### Tuning the band gap of ZnCdSn2O6 (R3) by share of Sn replaced by Ge

Question: at which share of Sn replaced by Ge does the band gap of ZnCdSn2O6 (R3) reach 2.928 eV, within 0.040 eV? Calculations with HSE06 in VASP answer it. The geometries come from an earlier relaxation with PBEsol. The calculations can be done at 0, 25, 50, 75 and 100 % and at no other setting.

The first run is at 50 %. It gives 3.231 eV. The result exceeds the target. To find the direction, a second run is made at 100 %. Result: 3.753 eV. By a linear estimate the target lies near 21 %. The nearest setting available is 25 %. Result: 3.029 eV.

Not far enough yet. Continuing in the same direction, the run at 0 % gives 2.913 eV. The tolerance is met. The search stops here. For exactly 2.928 eV, interpolation gives about 3.2 %.